Selecting from crystals of space group Cmmm that contain oxygen by shear modulus

Target: a shear modulus of 87.62 GPa ± 2.00 GPa, sought among 13 crystals of space group Cmmm that contain oxygen. Each candidate is a separate PBE calculation in the unnamed plane-wave code.

Earlier calculations give the following values of mean nearest-neighbour distance for the candidates:

```
candidate   mean nearest-neighbour distance (Å)
ZrSiO4                                    1.866
SnSiO4                                    1.853
Ba3Zr2SnO9                                2.270
Sc2TaNbO8                                 2.007
NbSiO4                                    1.840
Zr2TiSiO8                                 1.903
W2MoO9                                    1.912
Na6AgAuO4                                 2.173
TiSi2SnO8                                 1.846
NbRuO4                                    2.014
ZrGeO4                                    1.963
NbCrO4                                    1.993
RuWO4                                     1.973
```

The choice was guided by earlier results for crystals of space group Cmmm that contain oxygen: where the mean nearest-neighbour distance is larger, the shear modulus is mostly lower. Starting with RuWO4, the calculated shear modulus is 109.47 GPa. To bring the value down, a candidate with a larger mean nearest-neighbour distance is needed. NbRuO4, whose mean nearest-neighbour distance is 2.014 Å, gives 78.76 GPa. Draw a straight line through the last two results. It reaches the target near a mean nearest-neighbour distance of 2.002 Å. The closest remaining candidate is Sc2TaNbO8 (2.007 Å), and it gives 92.15 GPa. The search was closed at this point. Its rule, together with the values found so far, narrows the mean nearest-neighbour distance of the crystal sought to between 2.007 Å and 2.014 Å. None of the candidates still untried lies within that range, and the closest result remains Sc2TaNbO8's, at 92.15 GPa.